### KCl (rock salt): maximum zone-centre phonon frequency without LO shift controlled by pressure

Target: a maximum zone-centre phonon frequency without LO shift of 162.3 cm⁻¹ ± 5.0 cm⁻¹ for KCl (rock salt). Setting varied: pressure. Method: optB88-vdW, run in SIESTA 5.4.2. The accessible settings are limited to 0, 2, 4 and 8 GPa.

A first run at 0 GPa yields 151.8 cm⁻¹. With the first run at the edge of the range already too low, the remaining candidates all lie on one side. The next is 4 GPa, with 200.3 cm⁻¹. The target lies between the results at 0 GPa and 4 GPa, so the next run is at 2 GPa. It gives 179.2 cm⁻¹. Neither 0 GPa nor 2 GPa, which are neighbours, gives a result within the tolerance of the target, although 162.3 cm⁻¹ lies between their results. The best is 0 GPa at 151.8 cm⁻¹. Interpolating linearly gives about 0.8 GPa for the target.